### Which biaxial strain in the (110) plane gives Si2GeSn (P-4m2) the volume per atom I wanted

Here the goal is a volume per atom of 24.23 Å³ for Si2GeSn (P-4m2), to within 0.03 Å³, by adjusting the biaxial strain in the (110) plane. I did the calculations with r2SCAN in VASP. Keep in mind that I can only compute at -1, -0.5, 0, +0.5 and +1 %.

My first run was at -0.5 %, which gives 24.01 Å³. The current value is too low. I went to 0 % because stretching a crystal usually gives it more volume, and that run returned 24.15 Å³. The straight line through the last two results hits the target around +0.29 %. The closest setting is +0.5 %, and that gives 24.30 Å³. The target of 24.23 Å³ lies between the results for 0 % and +0.5 %, which are neighbouring settings, but neither result is within the tolerance. The closer one is +0.5 %, with 24.30 Å³. A straight line between the two results reaches the target at about +0.27 %.